Which of 11 crystals of three elements has a Fermi velocity of 10.18 ×10⁵ m/s, within 0.20 ×10⁵ m/s? Candidates were calculated one at a time with HSE06 in VASP 6.6.1.

For each candidate the mean nearest-neighbour distance was known from earlier calculations, as listed in the following table.

| candidate | structure | mean nearest-neighbour distance (Å) |
|---|---|---|
| HgCdTe2 | P4/mmm | 3.0345 |
| PdPtSi | half-Heusler | 2.4580 |
| Li2GaRh | F-43m | 2.5739 |
| HgCdSe2 | P4/mmm | 2.8502 |
| Li2AlPt | F-43m | 2.6013 |
| PtIrSi | half-Heusler | 2.4346 |
| NbCo2Ru | P4/mmm | 2.5903 |
| TiNbN2 | P4/mmm | 2.1473 |
| Li2AlPd | F-43m | 2.6285 |
| TaCo2Ru | P4/mmm | 2.5976 |
| PtRhSi | half-Heusler | 2.4245 |

Previous results for crystals of three elements indicated that the Fermi velocity mostly fell as the mean nearest-neighbour distance rose, those with a larger mean nearest-neighbour distance having a lower Fermi velocity. The search followed this.

The first candidate was PtIrSi, with a Fermi velocity of 13.06 ×10⁵ m/s. The result was too high. Next came Li2AlPd, with a larger mean nearest-neighbour distance of 2.6285 Å, which gave 10.27 ×10⁵ m/s. This was the crystal that was sought, and the search stopped after two runs.